## Crystals of three elements with a desired mean nearest-neighbour distance

This search identifies, among 11 crystals of three elements, a crystal whose mean nearest-neighbour distance equals 2.1787 Å within 0.0300 Å, calculating one candidate at a time (PET-OMat-S, UPET 0.3.1).

Known values of mean atomic mass for all candidates are given below.

| candidate | structure | mean atomic mass (u) |
|---|---|---|
| TiCo2W | P4/mmm | 87.4 |
| AlAs2N3 | R3 | 36.5 |
| AlIn3As4 | P-43m | 83.9 |
| Na3BiO4 | I-42m | 42.7 |
| LaScIr4 | F-43m | 158.8 |
| Ni2PdSb4 | C2/m | 101.5 |
| Si3Ge4C | Cm | 48.3 |
| ScHf2V | Pmm2 | 113.2 |
| Mn2GaRh | P4/mmm | 70.6 |
| VWC | Pmn2_1 | 82.3 |
| Ta4Co7Cu | C2/m | 100.0 |

Guided by earlier results, in which crystals of three elements with a higher mean atomic mass mostly show a larger mean nearest-neighbour distance, the search proceeds accordingly.

We start with LaScIr4, whose mean nearest-neighbour distance comes out as 2.8308 Å. To lower the result, the next candidate has a lower mean atomic mass: TiCo2W at 87.4 u, yielding 2.5907 Å. Too high. A lower mean atomic mass is needed, so Na3BiO4 (mean atomic mass 42.7 u) is calculated, giving 2.1558 Å. This crystal fulfils the requirement, and the search is complete after three runs.